We wish to determine the pressure that brings the volume per atom of NbMoN2 (P-3m1) to 10.283 Å³, to within 0.020 Å³. The calculations are made in SIESTA 5.4.2 with WC. Only the settings 0, 5, 10 and 15 GPa are available for the calculations.

A first calculation is made at 5 GPa. The result is 10.141 Å³. The current value is too low. From physics we expect the following: pressure lowers the volume per atom. Following this, we continue with 0 GPa and obtain 10.281 Å³. This lies within the tolerance, and we stop the search at this point.